Target for this search: a band gap of 1.783 eV, within 0.200 eV, among 8 crystals that contain potassium. Candidates are calculated in turn with vdW-DF-cx in VASP 6.6.1. As input, the calculations used structures previously relaxed with PBE. Known values of mean atomic mass for the candidates are collected below.

| candidate | mean atomic mass (u) |
|---|---|
| KHgBr3 (R-3c) | 95.88 |
| K2ReCl2F4 (P4/mmm) | 45.70 |
| KCdCO3F (P-6m2) | 32.93 |
| K4NaCl5 (C2/m) | 35.66 |
| KCaCO3F (P-6m2) | 22.60 |
| KPbCO3F (P-6m2) | 46.47 |
| K2TaNbO6 (Fm-3m) | 44.80 |
| KLiBr3 (R-3c) | 57.15 |

For crystals that contain potassium, earlier results indicate that band gap mostly falls where mean atomic mass is higher. The search uses this to pick candidates.

A first calculation on K2ReCl2F4 yields 0.000 eV. The value lies below the target. A candidate with a lower mean atomic mass is needed. KCaCO3F, at 22.60 u, gives 4.426 eV. Next, K4NaCl5 is chosen, since its mean atomic mass of 35.66 u lies nearest to the 36.39 u given by a straight line through the last two results. It gives 5.123 eV. This moved away from the target. Clearly mean atomic mass is not the only factor, as K4NaCl5 shows, and the search continues. Since the result is above the target, K2TaNbO6 is chosen next for its higher mean atomic mass of 44.80 u. Its result is 1.727 eV. With this result the crystal that was looked for has been found.